Locating the strain along [11-20] under uniaxial stress at which MoS2 (P6_3/mmc) attains a given band gap

At what strain along [11-20] under uniaxial stress does the band gap of MoS2 (P6_3/mmc) reach 0.948 eV, within 0.010 eV? We answer this with r2SCAN+rVV10 calculations in VASP. Runs are limited to -1, 0, +1 and +2 %, and no intermediate settings are available.

At 0 %, the starting point, the result is 1.012 eV. The value exceeds the target. Since one run alone does not indicate the direction, we try +1 % next and obtain 0.995 eV.

The last step went the right way but not far enough, so the next run is at +2 %, further on. It gives 0.921 eV. The settings +1 % and +2 % are neighbours, and their results bracket the target of 0.948 eV. Neither result is within the tolerance, so no setting satisfies the search. The best available is +2 %, which gives 0.921 eV, while a linear estimate places the target at about +1.6 %.